Using UPET 0.3.1 with PET-OMat-S, the volume per atom is calculated for one of 10 crystals that contain copper after another, until one comes within 0.40 Å³ of 24.19 Å³.

Each candidate's mean atomic mass is already available, as listed here.

```
candidate   structure  mean atomic mass (u)
In2NiCu2Ag      P-6m2                  87.2
La2CoCuSb4      P-4m2                 110.9
CuSnTeSe          R3m                  97.2
NiCu2Rh          Pmm2                  72.2
LaCeCu2Sn2      P-6m2                 107.3
Ti2AlCu        P4/mmm                  46.6
ZrCu             R-3m                  77.4
Cu7Ag2Au3       P-4m2                 104.3
In2CuRh        P4/mmm                  99.0
Co2CuS4        spinel                  44.2
```

For crystals that contain copper, earlier results point to a simple pattern: the mean atomic mass and the volume per atom tend to rise together. A higher mean atomic mass mostly means a larger volume per atom, and the choice follows from that. The search starts with Co2CuS4, which gives 15.16 Å³. Since the result is below the target, a crystal with a higher mean atomic mass comes next. CuSnTeSe, at 97.2 u, gives 23.55 Å³. From a straight line through the last two points, the target corresponds to a mean atomic mass of roughly 101.2 u. Among the remaining crystals, In2CuRh with 99.0 u comes closest. It gives 17.10 Å³. This does not follow the rule of thumb: In2CuRh moves away from the target. Other factors besides the mean atomic mass play a part, so more candidates are tried. Since the result is below the target, a crystal with a higher mean atomic mass comes next. LaCeCu2Sn2, at 107.3 u, gives 24.24 Å³. That is close enough to 24.19 Å³, which makes this the crystal the search was after.